For La3Ti2N3O4 (I-4m2), the lattice parameter a should be 3.850 Å, within 0.004 Å. Which pressure gives this? PBEsol calculations in Quantum ESPRESSO are used to find out. The choice of setting is limited to 0, 4, 8 and 12 GPa.

Start at 0 GPa. The result is 3.902 Å.

The result is too high. Recall that pressure usually shortens the lattice parameters. We therefore try 8 GPa and get 3.852 Å. The value lies within the tolerance, so we stop.